Crystals that contain copper: looking for a suitable volume per atom

Among 15 crystals that contain copper, the aim was to find one whose volume per atom is 11.279 Å³, give or take 0.500 Å³. Each candidate was calculated in turn with PET-OMat-S, using UPET 0.3.1.

The mean atomic mass of each candidate, which was already available, is shown in the table that follows.

```
candidate   structure  mean atomic mass (u)
InCuO2           R-3m                  52.6
GaCuW2O8           P2                  52.4
Li2CuGe         F-43m                  37.5
BeCu2SnSe4        I-4                  71.3
CuMoN2       P6_3/mmc                  46.9
Ni2CuMo       Heusler                  69.2
YZnCuP2          P3m1                  56.0
Ni2Cu3Ag           Pm                  69.3
LaCuAg          P-6m2                 103.4
CoCuBC           Amm2                  36.3
CuGeAsSe          R3m                  72.5
NiCuSnBi         P3m1                 112.5
HfTiCuBi3        Pmm2                 152.8
Ni2CuSn          Amm2                  74.9
InCuAu2Sn4       P2/m                 130.9
```

Past results for crystals that contain copper show the mean atomic mass and volume per atom rising together for the most part, with a higher mean atomic mass generally meaning a larger volume per atom. That shaped the order of the search.

InCuO2 was calculated first and gave a volume per atom of 14.241 Å³. With the result too high, I turned to CoCuBC, which has a lower mean atomic mass (36.3 u), and obtained 8.318 Å³. Fitting a straight line to the last two results gives a mean atomic mass of 44.4 u or so for the target. Among the rest, CuMoN2 is closest at 46.9 u, and its value came to 9.934 Å³. That is too low, so the next candidate had a higher mean atomic mass: GaCuW2O8, at 52.4 u. It gave 11.248 Å³. So this is the crystal in question, and the search ended after four runs.